The biaxial strain in the (001) plane at which the density of Ca3SnO (Pm-3m) reaches 3.754 g/cm³, within 0.008 g/cm³, is determined from optB86b-vdW calculations performed with VASP. Calculations were restricted to -1.5, -0.75, 0, +0.75 and +1.5 %.

The search is started at 0 %, where 3.839 g/cm³ is obtained.

The value obtained so far was too high. Since stretching a crystal usually lowers its density, the search was moved to +1.5 %, where 3.755 g/cm³ was obtained.

This result is within the tolerance, so the search was concluded.